## Share of Ta replaced by Ti required for a target volume per atom in Ta (bcc)

Calculations with MACE-MPA-0 in MACE determine the share of Ta replaced by Ti at which Ta (bcc) has a volume per atom of 18.289 Å³, to within 0.060 Å³. The available settings are limited to 0, 25, 50, 75 and 100 %.

Run 1 at 50 % yields 17.355 Å³. Since the value is too low and a single run gives no direction, the next run is at 100 %. Result: 16.992 Å³. Moving the other way, to 0 %, gives 18.274 Å³. The target was 18.289 Å³. This result is within tolerance, and the search stops here.